# Selecting from crystals of space group P6_3/mmc by heat capacity at 300 K

Which of 16 crystals of space group P6_3/mmc has a heat capacity at 300 K of 25.73 J/(K·mol of atoms), within 0.30 J/(K·mol of atoms)? To answer this, we calculate the heat capacity at 300 K with PBEsol in VASP 6.6.1, one candidate at a time. Each candidate's mean atomic mass is known in advance. The values are as follows.

```
candidate  mean atomic mass (u)
SrLiP                      41.8
ScOs2                     141.8
C                          12.0
SrCuP                      60.7
Ge                         72.6
ScAuO2                     68.5
Cu                         63.5
Nb2BAs                     67.9
Pt                        195.1
BaLiBi                    117.8
BaAgAs                    106.7
Sn                        118.7
InCuO2                     52.6
NaNbS2                     45.0
TiBeSi                     28.3
AlAgO2                     41.7
```

Since earlier results for crystals of space group P6_3/mmc show that a higher mean atomic mass mostly goes with a higher heat capacity at 300 K, we can use the mean atomic mass to guide the choice. The search starts with SrCuP, which gives 23.90 J/(K·mol of atoms). As the value falls short of the target, a crystal with a higher mean atomic mass is chosen next. This is Ge, at 72.6 u, and the result is 23.20 J/(K·mol of atoms). With Ge, the value moved away from the target rather than towards it. The mean atomic mass alone does not decide the outcome, so the search goes on. As the value falls short of the target, a crystal with a higher mean atomic mass is chosen next. This is BaAgAs, at 106.7 u, and the result is 24.84 J/(K·mol of atoms). Joining the last two results with a straight line points to a mean atomic mass near 125.2 u. The closest remaining candidate is Sn, at 118.7 u, which yields 24.24 J/(K·mol of atoms). The result for Sn moved away from the target, against the rule of thumb. So the mean atomic mass is not all that counts. The search continues. As the value falls short of the target, a crystal with a higher mean atomic mass is chosen next. This is ScOs2, at 141.8 u, and the result is 24.63 J/(K·mol of atoms). As the value falls short of the target, a crystal with a higher mean atomic mass is chosen next. This is Pt, at 195.1 u, and the result is 25.93 J/(K·mol of atoms). This crystal therefore meets the target, and the search stops after six runs.